For Zr (hcp), we look for the biaxial strain in the (10-10) plane that brings the maximum zone-centre phonon frequency without LO shift to 156 cm⁻¹, allowing a tolerance of 1 cm⁻¹. Each run is a calculation with PET-OMat-S in UPET 0.3.1. It is worth stating the constraint explicitly: the only settings available for runs are -3, -1.5, 0, +1.5 and +3 %.

The first run, at 0 %, gives 137 cm⁻¹. We are too low, but one run does not show which direction raises the value. A second run at −3 % gives 158 cm⁻¹. The target lies between the results at −3 % and 0 %, so we try −1.5 %, which lies between them. It gives 153 cm⁻¹. No setting delivers a result within the tolerance. The target of 156 cm⁻¹ is bracketed by the adjacent settings −3 % and −1.5 %, but neither one is close enough. We therefore report −3 %, with 158 cm⁻¹, as the nearest, and note that a linear estimate puts the target at about −2.4 %.